### Target mean nearest-neighbour distance of AlGa4Sb5 (R3m): scan over biaxial strain in the (11-20) plane

We searched for the biaxial strain in the (11-20) plane that brought the mean nearest-neighbour distance of AlGa4Sb5 (R3m) to 2.658 Å, within 0.002 Å, using PBEsol calculations in VASP 6.6.1. Calculations were possible only at -1.6, -0.8, +0.8 and +1.6 %, so the search was restricted to these settings.

A first run was made at −0.8 %. It gave 2.634 Å. The next setting followed from physics: stretching a crystal usually moves its atoms apart. As the value was too low, we ran +0.8 %, which gave 2.657 Å. This met the requirement, and no further runs were made.